I look for the share of Ga replaced by In that gives GaTe (single layer) a mean nearest-neighbour distance of 2.5892 Å, within 0.0100 Å. Method: PET-OMat-S+D3(BJ), run in UPET. I have no settings other than 0, 33.3, 50, 83.3 and 100 % to work with.

At 50 % the result is 2.6501 Å.

The result is too high. With only one point I do not know which way to move, so I run 33.3 %: 2.6194 Å.

The last step went the right way, only not far enough. At 0 % the result is 2.5630 Å.

I found no setting within the tolerance. Between the neighbours 0 % and 33.3 % the result passes 2.5892 Å, at about 15 % if I draw a straight line. The nearer of the two is 0 %, with 2.5630 Å.